The question here is at which biaxial strain in the (001) plane the density of Ge3Sn2 (Cm) reaches 5.415 g/cm³, within 0.006 g/cm³. We'll answer it with GFN1-xTB calculations in tblite. Keep in mind that the choices are 0, +0.75, +1.5 and +2.25 %. We can't do a run at any other setting.

Starting at 0 %, we get 5.529 g/cm³. So far the result is too high. The physics helps here: stretching a crystal usually lowers its density. Following that, we pick +1.5 %, which comes out at 5.453 g/cm³. If you draw a straight line through the last two points, it reaches the target near +2.25 %. So we go to +2.25 %, the closest available, and get 5.415 g/cm³. That's within the tolerance of the target, so we can stop here.